The question addressed is which biaxial strain in the (0001) plane brings the mean nearest-neighbour distance of WSeS (P-6m2) to 2.460 Å, within 0.001 Å. Answers are obtained from PBE+D3(BJ) calculations carried out in GPAW 26.7.0. Calculations are available only at the following settings: -3, -2, -1 and 0 %.

A first calculation is made at 0 % and returns 2.472 Å. The result up to this point is too high. Given that stretching a crystal usually moves its atoms apart, the setting −2 % is examined next. It gives 2.460 Å. With this result inside the tolerance, the search is complete after two runs.